Worked exercise: searching crystals of space group C2 for a given refractive index at 193 nm

Exercise: search 8 crystals of space group C2 for a refractive index at 193 nm of 2.2. The tolerance is 0.1. We calculate one candidate at a time with r2SCAN in VASP. We already know the band gap for every candidate from earlier calculations. They are collected in the following table.

```
candidate     band gap (eV)
Sc2In2Sb3F3             0.0
Sc2In2N3F3              2.1
Sc2In2As3F3             0.5
W2Mo4Si3                0.0
Mg3BeGe4P8              1.4
Cu4AuSn                 0.0
Sc2In2P3F3              0.7
NaAl2Ag3B2S8            2.6
```

Among crystals of space group C2, a larger band gap mostly goes with a higher refractive index at 193 nm. This is known from earlier results. It helps us choose the next candidate.

1. A first calculation for NaAl2Ag3B2S8 yields a refractive index at 193 nm of 2.4.
2. The last result lies above the target. We pick Mg3BeGe4P8, since its band gap of 1.4 eV is smaller. Its result is 1.8.
3. The linear estimate gives a band gap of 2.2 eV. The best match left is Sc2In2N3F3, at 2.1 eV. The calculation gives 1.8.

The results so far, together with the rule that guided the search, place the wanted crystal at a band gap between 2.1 eV and 2.6 eV. None of the untried candidates has a band gap in that range. The closest result was that of NaAl2Ag3B2S8, at 2.4. The search therefore ends here without a match.